## Adjustment of strain along [001] under uniaxial stress to reach a prescribed volume per atom for LaSn3 (Cu3Au type)

At which strain along [001] under uniaxial stress does the volume per atom of LaSn3 (Cu3Au type) come to 27.67 Å³, within 0.01 Å³? This is answered by r2SCAN calculations carried out in the unnamed plane-wave code. Calculations can be carried out only at 0, +0.75, +1.5 and +2.25 %.

Starting at 0 %, the result is 27.62 Å³. It is known that stretching a crystal usually gives it more volume. With the current value too low, +0.75 % was therefore chosen next, and 27.67 Å³ was obtained. This is within the tolerance, and the search ends.